For ZnCdO2 (P-4m2), we search for the strain along [100] under uniaxial stress that gives a maximum zone-centre phonon frequency without LO shift of 500.8 cm⁻¹ within 0.7 cm⁻¹, calculating each setting with PET-MAD-S 1.6 in UPET 0.3.1. Keep in mind that calculations are available only at -1.5, -0.75, 0, +0.75 and +1.5 %, so the answer has to be one of these settings.

We start at +1.5 % and obtain 495.3 cm⁻¹. A value that is too low at an extreme setting leaves only one direction open. Accordingly, +0.75 % was examined next, and it gave 499.4 cm⁻¹. Not far enough yet. A run further along, at 0 %, yields 503.1 cm⁻¹. Between 0 % and +0.75 % there is no further setting to try, and neither of them is within the tolerance of the target, which lies between their results. The best we can report is +0.75 %, giving 499.4 cm⁻¹. If we draw a straight line between the two results, it crosses 500.8 cm⁻¹ near +0.47 %.

For reference, here are all the runs in the order they were carried out.

| strain (%) | max. phonon at Γ, no LO shift (cm⁻¹) |
|---|---|
| 1.5 | 495.3 |
| 0.75 | 499.4 |
| 0 | 503.1 |